Goal: find the biaxial strain in the (001) plane at which B6AsP2N3 (Cm) has a mean nearest-neighbour distance of 1.721 Å, give or take 0.001 Å. Method: MACE-MPA-0 in MACE. The settings we could run are 0, +1, +2 and +3 %. Nothing in between was computed.

At 0 % the result is 1.709 Å. The value so far is too low. Since stretching a crystal usually moves its atoms apart, the next run goes to +1 %, which gives 1.715 Å. The last two runs, joined by a straight line, hit the target at roughly +2.0 %. +2 % is the nearest setting I can use, and it gives 1.721 Å. That meets the target of 1.721 Å within the tolerance. The search is finished.